Adjusting share of O replaced by N to reach a target lattice parameter c for InCu7O4 (C2/m)

PBEsol calculations in VASP are used to find the share of O replaced by N at which InCu7O4 (C2/m) has a lattice parameter c of 9.13 Å, to within 0.02 Å. The available settings are 0, 8.33, 12.5 and 25 %, and no runs can be made at other values.

Initial setting 12.5 % gives 8.81 Å. Too low. One run does not show which way to go, so a second run is made at 8.33 %: 8.98 Å. Right direction, not far enough. Next at 0 %: 9.13 Å. This is within the tolerance, so the search ends.